The question is at which pressure the density of BaSrZrHfO6 (P2/m) reaches 7.09 g/cm³, to within 0.02 g/cm³. We answer it by calculation with r2SCAN in the unnamed code. We should keep in mind that runs can only be made at the following settings: 0, 2, 4, 6 and 8 GPa.

At 4 GPa, the starting point, the result is 7.00 g/cm³. The value so far is too low. Since pressure raises the density, the next setting should lie on the side this indicates, and so we take 8 GPa, which gives 7.16 g/cm³. From a linear estimate based on the last two runs, the target should lie near 6.2 GPa. The run at 6 GPa, as close as the settings allow, gives 7.08 g/cm³. With this the target of 7.09 g/cm³ is reached within the tolerance, and the search ends after three runs.